### Biaxial strain in the (010) plane needed for a given volume per atom in GePb4C3 (Amm2)

Goal: find the biaxial strain in the (010) plane at which the volume per atom of GePb4C3 (Amm2) reaches 21.79 Å³, within 0.04 Å³. Calculations with PET-MAD-S 1.6 in UPET 0.3.1. The grid of settings is fixed at -3, -2, -1 and 0 %, so every run has to use one of these.

Run 1: 0 %, result 22.07 Å³. Current result: too high. Because stretching a crystal usually gives it more volume, -1 % is the setting to try next. The run gives 21.80 Å³. The target is met within tolerance after two runs. No further runs.